**The density of Zn3CdTe2S2 (P-4m2) as a function of biaxial strain in the (001) plane: locating a target value**

Aim of this experiment: find the biaxial strain in the (001) plane that brings the density of Zn3CdTe2S2 (P-4m2) to 5.075 g/cm³ (tolerance 0.007 g/cm³). Method: PBE, as implemented in Quantum ESPRESSO 7.5. In this protocol, the allowed settings are fixed to -1.6, -0.8, 0, +0.8 and +1.6 %. Intermediate settings cannot be run.

Run 1 is made at 0 %. Result: 5.024 g/cm³. Known from physics: stretching a crystal usually lowers its density. With the current value too low, the search moves to -1.6 % and obtains 5.090 g/cm³. Since the results at -1.6 % and 0 % bracket the target, the next run is at -0.8 %, in between. Result: 5.055 g/cm³. The target of 5.075 g/cm³ is enclosed by the results for -1.6 % and -0.8 %, two neighbouring settings, but the tolerance is met by neither. The nearer result belongs to -1.6 % and is 5.090 g/cm³. If one joins the two results by a straight line, it crosses the target at about -1.26 %.